## Selecting one of the crystals of space group Cm that contain antimony by its density

Among 12 crystals of space group Cm that contain antimony, we look for one with a density of 6.15 g/cm³ within 0.09 g/cm³. The density is calculated for one candidate at a time with PBE in VASP 6.6.1. The candidates and their known mean atomic masses are listed below.

| candidate | mean atomic mass (u) |
|---|---|
| AlGa4Sb2As3 | 77 |
| AlGa3Sb3P | 79 |
| B3SbAs2 | 51 |
| BiSb7Te3Se3 | 120 |
| Ga4SbAs5 | 78 |
| Ni3Sn3Sb | 93 |
| AlInB6Sb4P4 | 51 |
| GeSnSb2Te4Se | 114 |
| Bi2Sb2Te3Se3 | 128 |
| Bi2Sb2PClO4 | 79 |
| AlGa4In2AuSb8 | 107 |
| In4SbAsP2 | 90 |

We rely on a trend found in earlier results for crystals of space group Cm that contain antimony. A higher mean atomic mass there mostly comes with a higher density. This trend informs which candidate to try.

The first calculation, for AlGa4Sb2As3, gives 4.93 g/cm³. Too low a result calls for a higher mean atomic mass. The candidate AlGa4In2AuSb8, at 107 u, gives 5.60 g/cm³. A linear estimate from the last two results places the target near a mean atomic mass of 132 u. The closest remaining candidate is Bi2Sb2Te3Se3, at 128 u, which gives 6.39 g/cm³. From a straight line through the last two results, the target lies at a mean atomic mass of about 122 u. The next candidate is BiSb7Te3Se3, with 120 u. Its result is 6.31 g/cm³. A linear estimate gives a mean atomic mass of about 104 u. Among the remaining candidates, GeSnSb2Te4Se comes closest at 114 u. It gives 5.77 g/cm³. By the search rule and the results so far, the wanted crystal should have a mean atomic mass from 114 u to 120 u. Among the untried candidates, none has a mean atomic mass in this range. The search therefore ends here. The closest result is 6.31 g/cm³, obtained for BiSb7Te3Se3.